**Looking through aluminium-doped crystals for a given substitution energy**

Which of 15 aluminium-doped crystals has a substitution energy of 0.582 eV, within 0.100 eV? We calculate the substitution energy for one candidate at a time with PBEsol in the unnamed plane-wave code.

The following table summarises what earlier calculations tell us about the change in volume per atom of each candidate.

| candidate | crystal structure | defect | change in volume (%) |
|---|---|---|---|
| WSiC2 | R3m | Al-doped, cell of 28 atoms | 1.15 |
| Pt2Bi3Sb | R-3 | Al-doped, cell of 24 atoms | -0.93 |
| ScAgGe | P-62m | Al-doped, cell of 54 atoms | 0.08 |
| In4CdP4S | R3m | Al-doped, cell of 40 atoms | -1.13 |
| Si3Ge | P2/m | Al-doped, cell of 32 atoms | 0.78 |
| ZrTiSi4 | Amm2 | Al-doped, cell of 30 atoms | 0.45 |
| CrMo3N4 | P-3m1 | Al-doped, cell of 32 atoms | 0.31 |
| TiIrO4 | Cmmm | Al-doped, cell of 24 atoms | -2.06 |
| GaIn4Sb3As2 | Cm | Al-doped, cell of 30 atoms | -1.22 |
| Ni4SiGe | Pmn2_1 | Al-doped, cell of 24 atoms | 0.49 |
| Ir5Sn7 | I4mm | Al-doped, cell of 36 atoms | -0.87 |
| Ni2Si3 | P6_3/mmc | Al-doped, cell of 30 atoms | 2.37 |
| VCo4Ni3Si4 | Pm | Al-doped, cell of 24 atoms | 1.81 |
| YSi2 | I4_1/amd | Al-doped, cell of 30 atoms | 0.70 |
| MgZnO2 | R-3m | Al-doped, cell of 32 atoms | 0.84 |

Earlier results for aluminium-doped crystals show that those with a larger change in volume per atom mostly have a higher substitution energy, and we use this to guide the choice.

Starting with Al-doped YSi2, we get 0.026 eV. Too low, so we move to a larger change in volume per atom and try Al-doped WSiC2 (1.15 %). Its result is 0.170 eV. To bring the result up, we choose Al-doped VCo4Ni3Si4, whose change in volume per atom is larger at 1.81 %. The calculation gives 0.628 eV. So this is the crystal in question, and no further candidates need to be checked.